Suppose we need ScS (rock salt) with a Poisson's ratio of 0.2825, within 0.0009. Which pressure achieves this? Calculations with PBEsol in Quantum ESPRESSO will tell. Calculations are available only at the following settings: 0, 2.5, 5 and 7.5 GPa.

To start, we try 7.5 GPa, which gives 0.2879.

Our first choice was an extreme setting, and it produced a value that is too high. Only one side of the range is left to search. Running 5 GPa gives 0.2827.

Since this result is within the tolerance of the target, no further run is needed.